Crystals that contain zinc screened for a given minimum optical phonon frequency

The minimum optical phonon frequency was to come to 161.84 cm⁻¹, within 1.00 cm⁻¹, for one of 8 crystals that contain zinc. The candidates were calculated singly with PBE+D3(BJ) in GPAW.

Values of the bulk modulus from earlier calculations are given below for all candidates.

```
candidate   structure  bulk modulus (GPa)
ZnSiN2            R3m              181.62
Zn2PBr           P3m1               37.43
MgZnBr4          C2/m               21.56
NaZn3      Cu3Au type               45.20
ZnGeBr6            R3               16.68
ZnCdCl4          P2/m               22.54
ZnO          wurtzite              137.13
ZnCdCl4          C2/m               23.94
```

The candidates were ordered using earlier results for crystals that contain zinc: in those, a higher bulk modulus mostly meant a higher minimum optical phonon frequency.

The search began with MgZnBr4, which gave 70.86 cm⁻¹. Too low, so the search moved to a higher bulk modulus, choosing ZnO at 137.13 GPa. It gave 87.26 cm⁻¹. Being too low, the result pointed to a higher bulk modulus. ZnSiN2 (181.62 GPa) was calculated next and gave 162.20 cm⁻¹. That result was within the tolerance, and the search among the crystals ended with this one.